## BaZrO3 (I4/mcm): adjusting the biaxial strain in the (001) plane to reach a given in-plane stress

We want to know the biaxial strain in the (001) plane for which the in-plane stress of BaZrO3 (I4/mcm) comes to 3.266 GPa within 0.300 GPa. Calculations with MACE-MPA-0+D3(BJ), carried out in MACE, will tell us. You are limited to the settings -1, -0.5, +0.5 and +1 %, and no runs can be made at values in between.

We begin with a run at −1 %, which gives −2.509 GPa. Our current result is too low, and we know that more stretching needs more tensile stress. This tells us which side of the range to search, and the next run, with +0.5 %, gives 1.589 GPa. A linear estimate from the last two runs puts the target at roughly +1.11 %. The nearest setting available is +1 %, which gives 3.145 GPa. This meets the target of 3.266 GPa within the tolerance, and the search is complete.